# Which share of B replaced by Al gives BN (zinc blende) the desired entropy at 298 K

For BN (zinc blende), we search for the share of B replaced by Al that gives an entropy at 298 K of 8.75 J/(K·mol of atoms) within 0.30 J/(K·mol of atoms). The runs use PET-OMAD-S in UPET. Calculations are available only at 0, 25, 50, 75 and 100 %.

The first run, at 100 %, gives 10.57 J/(K·mol of atoms). The search began at an end of the available settings. That result exceeds the target. The next candidate is 75 %, on the only side left. It yields 8.85 J/(K·mol of atoms). The tolerance is met, and the search ends here.